**Search over pressure for a set lattice parameter a of Cd5Se2S3 (R3m)**

The task is to find the pressure for which the lattice parameter a of Cd5Se2S3 (R3m) equals 4.1730 Å, allowing 0.0090 Å. Runs are done with PET-OMat-S in UPET. Only 0, 2, 4 and 8 GPa can be run, and nothing else is available.

At 2 GPa the result is 4.2187 Å.

As the value is too high and pressure usually shortens the lattice parameters, the search moves to 4 GPa. This gives 4.1738 Å.

Inside the tolerance, so search finished. Total: two runs.